Which of 16 crystals that contain selenium has a band gap of 2.06 eV, within 0.07 eV? The band gap is calculated for one candidate at a time with SCAN in VASP. The crystal structures had been relaxed beforehand with HSE06.

The mean atomic mass of each candidate is already known and is listed below.

| candidate | mean atomic mass (u) |
|---|---|
| Pt2SeS (P4_2) | 125.3 |
| GeSe2 (P3_121) | 76.9 |
| Ge3Se4O2 (P1) | 62.9 |
| Ge3Se5O (P1) | 69.9 |
| GaCuSe2 (I-42d) | 72.8 |
| Pt4Se3S (P-1) | 131.2 |
| Pb3TeSe2 (P2/m) | 151.2 |
| CdSnPb2Se4 (R3m) | 120.2 |
| CdSe (zinc blende) | 95.7 |
| HfPb2Se4 (I4/mmm) | 129.8 |
| PtSe (P4_2/m) | 137.0 |
| GaCuSe2 (R-3m) | 72.8 |
| MgZnSe2 (R3m) | 61.9 |
| Ba2HfSe4 (I4/mmm) | 109.9 |
| Mg6Se5S (C2/m) | 47.7 |
| AlGa3Ag4Se8 (C2) | 81.2 |

The choice follows a trend seen in earlier results for crystals that contain selenium: where the mean atomic mass is higher, the band gap is mostly smaller.

Starting with Pt2SeS gives a band gap of 0.30 eV. Too low. The next choice is Mg6Se5S, whose mean atomic mass is lower at 47.7 u. It yields 2.52 eV. Linear estimate: mean atomic mass about 63.8 u. Nearest remaining candidate: Ge3Se4O2, at 62.9 u. Result: 1.59 eV. A straight line through the last two results puts the target at a mean atomic mass of about 55.2 u. Of the remaining candidates, MgZnSe2 comes nearest, with 61.9 u. It gives 2.11 eV. This is the crystal sought, and the search ends.